The search looks among 10 crystals that contain zinc for one with a band gap of 4.24 eV, to within 0.10 eV. Candidates are calculated one after the other with HSE06@PBE in GPAW. Structural relaxation was done beforehand with PBE, a different method from that of the calculations themselves. The candidates and their known mean atomic mass are as follows:

| candidate | structure | mean atomic mass (u) |
|---|---|---|
| Mg3ZnGe4O12 | C2 | 31.04 |
| MgZn2SeS2 | I-4m2 | 49.69 |
| Mg2ZnCdO4 | P4/mmm | 36.30 |
| MgZnO2 | R-3m | 30.42 |
| Zn3CdO4 | P-4m2 | 46.57 |
| Mg5ZnO6 | C2/m | 23.57 |
| Zn3PbTe4 | P3m1 | 114.22 |
| Zn2GeP2I2 | C2 | 74.16 |
| Zn2Be2SeS3 | P3m1 | 40.49 |
| Zn3HgS4 | P3m1 | 65.62 |

The choice is guided by a trend seen in earlier results for crystals that contain zinc: those with a higher mean atomic mass mostly show a smaller band gap.

1. The search starts with Mg2ZnCdO4, whose band gap comes out as 1.62 eV.
2. Since the value is too low, the search turns to a lower mean atomic mass, choosing Mg5ZnO6 (23.57 u). It gives 5.32 eV.
3. Joining the last two results with a straight line points to a mean atomic mass of roughly 27.29 u. Of those left, MgZnO2, at 30.42 u, is nearest. It gives 4.19 eV.

With this result the target is met, and the search among the crystals is complete.